Target: a minimum direct gap of 3.176 eV for GaHO2 (Pmn2_1), within 0.030 eV. Setting varied: biaxial strain in the (001) plane. Each run is calculated with PBEsol in the unnamed code. The set of permitted settings is limited to -1, 0, +1 and +2 %.

The initial run is made at 0 % and gives 3.388 eV. Too high, but a single run cannot show which way to move. The second run, at +2 %, yields 3.009 eV. A straight line through the last two runs reaches the target at about +1.1 %. The nearest available setting is +1 %, which gives 3.196 eV. The target of 3.176 eV is met within the tolerance after three runs.